### Steering HfTiO4 (Pmn2_1) towards a target volume per atom through the biaxial strain in the (001) plane

We set out to find which biaxial strain in the (001) plane gives HfTiO4 (Pmn2_1) a volume per atom of 18.873 Å³, within 0.008 Å³, by calculating with PBE in CP2K 2026.2. The calculations can only be run at a fixed set of settings, however: 0, +0.75, +1.5 and +2.25 %.

We begin at +0.75 %, which yields 18.933 Å³. So far the value is too high. Since stretching a crystal usually gives it more volume, the next setting to try is 0 %, which gives 18.877 Å³. This falls within the tolerance of the target, and the search ends after two runs.